The question is this. Which of 10 films with (11-20) faces has an ionisation energy of 4.62 eV, within 0.08 eV? The ionisation energy is calculated for one candidate at a time, with PBE in Quantum ESPRESSO 7.5. We begin with known results. Earlier calculations provide the band gap of each candidate, as listed below.

```
candidate          crystal structure                    film  band gap (eV)
Al4C3(11-20)                    R-3m                   5.0 Å            0.3
AlSb(11-20)                 wurtzite                   4.4 Å            1.5
ZnTe(11-20)                 wurtzite                   8.7 Å            2.0
GeSnTeSe(11-20)                  R3m                   6.3 Å            0.5
Zn3Cd2SeS4(11-20)                R3m                   6.0 Å            2.1
Li2TaSbO6(11-20)                 R-3                   7.8 Å            2.1
SrAuBi(11-20)               P6_3/mmc                   4.9 Å            0.7
Li2Zn2AsP(11-20)                 R3m                   4.1 Å            1.5
LaLu2ScO6(11-20)                   –  8 Å, Sc at the surface            2.7
Si2GeC(11-20)                   P3m1                   8.7 Å            0.0
```

Earlier results suggest a rule that holds for films with (11-20) faces. Where the band gap is larger, the ionisation energy is mostly higher as well. We follow this rule in choosing candidates.

A first calculation, for Li2TaSbO6(11-20), gives an ionisation energy of 7.16 eV. The result lies above the target. We therefore turn to a crystal with a smaller band gap: Si2GeC(11-20), at 0.0 eV. Its value is 4.52 eV. On a linear estimate, the target corresponds to a band gap of about 0.1 eV. The nearest remaining candidate is Al4C3(11-20), with a band gap of 0.3 eV. It yields 4.64 eV. This crystal meets the requirement, and the search ends.